## Selection of a crystal with a specified band gap from crystals that contain hydrogen

It was to be determined which of 12 crystals that contain hydrogen has a band gap of 3.5 eV within 0.2 eV. Candidates were calculated one after the other using VASP at the r2SCAN level. Prior to these calculations, the structures were relaxed with PBE. The table below gives the previously known mean atomic mass of each candidate.

| candidate | structure | mean atomic mass (u) |
|---|---|---|
| CoH4Cl2O2 | Immm | 18.43 |
| InAuH2O4 | Pm | 47.23 |
| LiMgH3 | R3c | 6.85 |
| RbHO | P2_1/m | 34.16 |
| CsPH2O4 | P2_1/m | 28.74 |
| HfV2H4 | I4_1/a | 40.63 |
| MgCoSn2H6 | Amm2 | 32.67 |
| Na3VH6O7 | R3 | 14.00 |
| Rb3NaH4 | Pmmm | 35.43 |
| CsRbP2H4O8 | Pm | 25.77 |
| KBH4 | F-43m | 8.99 |
| Na3AsP2H18 | P-3m1 | 9.33 |

Earlier results for crystals that contain hydrogen show that those with a higher mean atomic mass mostly have a smaller band gap. This is used to guide the choice of candidates.

InAuH2O4 was calculated first, yielding a band gap of 0.0 eV.

A result below the target was obtained, so CsPH2O4 was selected, having a lower mean atomic mass of 28.74 u. The calculation gave 5.7 eV.

Drawing a straight line through the previous two results pointed to a mean atomic mass of about 35.88 u. Among those left, Rb3NaH4 (35.43 u) was closest. Its result was 2.8 eV.

A linear estimate from the last two results placed the target at a mean atomic mass of about 33.82 u. The nearest candidate left was RbHO (34.16 u), which gave 3.5 eV.

This crystal meets the tolerance and is recorded as the result of the search, which required four runs.